This search looks for the biaxial strain in the (0001) plane that gives TiCd2SnO6 (R3) a volume per atom of 12.588 Å³, with a tolerance of 0.020 Å³. All runs use PET-OMAD-S in UPET. Runs are available only at -1, 0, +1 and +2 %.

The first run, at 0 %, gives 12.398 Å³.

So far the value was too low. The next setting, +2 %, lies on the side indicated by the fact that stretching a crystal usually gives it more volume. Its result was 12.630 Å³.

With the target between the values at 0 % and +2 %, the run at +1 % comes next and gives 12.513 Å³.

The target of 12.588 Å³ falls between the results of the neighbouring settings +1 % and +2 %. No setting lies between them, and neither result is within the tolerance. +2 % gives the closest value, 12.630 Å³. Linear interpolation estimates the crossing at about +1.6 %.